This search aims to find which of 15 crystals of space group C2/m reaches a Fermi velocity of 5.048 ×10⁵ m/s, to within 0.200 ×10⁵ m/s. The calculations use PBEsol in VASP, one crystal after another.

Previous calculations supply the starting point here, namely the volume per atom of each candidate:

```
candidate  volume per atom (Å³)
FeCo2Ni                    10.7
MnFeCo2                    10.9
WN                         10.7
Al2PtRh                    14.2
Co2CuRu                    11.4
Al3Ir                      14.5
Co2PdPt                    12.9
ZnCuS2                     16.1
FeAu3                      15.8
NiCu3                      11.0
Fe2PdPt                    13.4
FeCo2Pt                    12.2
TaNbW2                     16.5
GaIn                       22.2
CoCu                       10.9
```

Among crystals of space group C2/m, the volume per atom and the Fermi velocity tend to rise together in earlier results, so a larger volume per atom points to a higher Fermi velocity. This helps decide where to look. The first candidate is Fe2PdPt, and its Fermi velocity comes out at 3.578 ×10⁵ m/s. Being too low, the result points towards a larger volume per atom, so Al3Ir is tried next. Its volume per atom is 14.5 Å³, and it yields 5.958 ×10⁵ m/s. Joining the last two results with a straight line points to a volume per atom of about 14.1 Å³. Among those still untried, Al2PtRh (14.2 Å³) is nearest, and its result is 5.204 ×10⁵ m/s. That falls inside the tolerance, so this is the crystal the search set out to find.